Value of the biaxial strain in the (0001) plane for a chosen maximum zone-centre phonon frequency without LO shift in PdTe2 (CdI2 type)

At which biaxial strain in the (0001) plane does the maximum zone-centre phonon frequency without LO shift of PdTe2 (CdI2 type) reach 176 cm⁻¹, within 1 cm⁻¹? PET-MAD-S 1.6 calculations in UPET answer this. Calculations are available only at the following settings: -2.4, -1.2, 0, +1.2 and +2.4 %.

A first run is made at +2.4 %. It gives 170 cm⁻¹. Because the first setting lay at the limit of the range and the value came out too low, only one side is left to search. The run at 0 % gives 176 cm⁻¹. The target of 176 cm⁻¹ is thus met within the tolerance, and the search stops here.